# The pressure at which Si4GeSnC4 (P3m1) reaches a target density

We ask at which pressure the density of Si4GeSnC4 (P3m1) reaches 4.62 g/cm³ within 0.02 g/cm³, and answer this with GFN1-xTB calculations in tblite. We compute this quantity only at 0, 2, 4 and 6 GPa.

At 4 GPa, the calculation yields 4.43 g/cm³. Because pressure raises the density and the present value is too low, we choose 6 GPa as the next setting. It gives 4.62 g/cm³. With 4.62 g/cm³ at 6 GPa, the result matches the target of 4.62 g/cm³, and the search takes two runs.